For GaSb (zinc blende), I searched for the biaxial strain in the (001) plane that gives a maximum zone-centre phonon frequency without LO shift of 209 cm⁻¹ within 1 cm⁻¹, using calculations with PET-OMat-S in UPET. Runs were possible only at -2, -1, 0, +1 and +2 %, so I had to choose from these values.

The first calculation was at 0 %, and the result was 212 cm⁻¹. The first result was too high. To see which direction would bring it down, I also calculated at +2 % and got 204 cm⁻¹. From a linear estimate based on the last two runs, the target should be at about +0.8 %. I ran the closest available setting, +1 %, and got 209 cm⁻¹. That is close enough to the target of 209 cm⁻¹, and the search ended after three runs.